Calculations with GFN1-xTB in tblite 0.8.0 are used to find the pressure at which the volume per atom of GaInP2 (R3m) comes to 23.953 Å³, allowing a deviation of 0.020 Å³. It should be understood that results can be obtained solely at 0, 0.5, 1 and 1.5 GPa.

Starting at 0 GPa, one obtains 24.117 Å³. At this stage the result is too high. It is known that pressure lowers the volume per atom, and the search therefore moves to 1 GPa, where the value is 23.789 Å³. A linear estimate from the last two results places the target near 0.50 GPa. The run is therefore made at 0.5 GPa, the closest setting available, and yields 23.947 Å³. The deviation from the target is within the tolerance, and the search ends here.